Target: a density of 3.446 g/cm³ (tolerance 0.004 g/cm³) for Al4As3P (Pmm2), adjusted through the biaxial strain in the (001) plane. Method: PBEsol, VASP. Calculations are available only at -2.4, -1.6, -0.8 and 0 %.

Starting at 0 %, the calculation gives 3.389 g/cm³. Because stretching a crystal usually lowers its density and the present value is too low, setting −1.6 % was taken next. It gave 3.445 g/cm³. The deviation from the target of 3.446 g/cm³ is within the tolerance, and the search ends after two runs.